The minimum direct gap of La2SO2 (P-3m1) as a function of shear strain between [11-20] and [1-100]

We search for the shear strain between [11-20] and [1-100] that brings the minimum direct gap of La2SO2 (P-3m1) to 4.720 eV within 0.006 eV, using HSE06@PBE in GPAW. The crystal structures stem from an earlier PBE relaxation. Runs are available at 0, +2.25, +4.5 and +6.75 % and at no other setting.

A first calculation at +2.25 % gives 4.760 eV. The result is too high. One point does not fix the direction, so we test +6.75 %, which yields 4.674 eV. The linear estimate from the last two runs points to about +4.3 %, so we run at +4.5 %, the closest available setting. It yields 4.720 eV. The value is close enough to the target, so the search concludes after three runs.